Searching crystals that contain ruthenium for a target maximum zone-centre phonon frequency without LO shift

Among 9 crystals that contain ruthenium, we look for one whose maximum zone-centre phonon frequency without LO shift equals 302 cm⁻¹ to within 6 cm⁻¹. The maximum zone-centre phonon frequency without LO shift is calculated with PW91 in VASP, one candidate after another.

Each candidate's mean nearest-neighbour distance is already available from earlier calculations, and the table below sets these values out.

```
candidate	mean nearest-neighbour distance (Å)
AlRu (CsCl type)	2.604
RuSi (CsCl type)	2.550
RuMo (P4/mmm)	2.751
RuAs2 (Pnnm)	2.469
TaRu (P4/mmm)	2.762
HfRu (CsCl type)	2.811
Ti2CuRu (P4/mmm)	2.664
Nb2CuRu (P4/mmm)	2.748
Al2CuRu (P4/mmm)	2.589
```

Earlier results for crystals that contain ruthenium show that those with a larger mean nearest-neighbour distance mostly have a lower maximum zone-centre phonon frequency without LO shift, and this guides our choice among the candidates.

Beginning with RuMo, we find a maximum zone-centre phonon frequency without LO shift of 199 cm⁻¹. Since the value is too low, the search turns to a smaller mean nearest-neighbour distance, choosing AlRu (2.604 Å). It gives 305 cm⁻¹. With this result inside the tolerance, we have found the crystal we were looking for.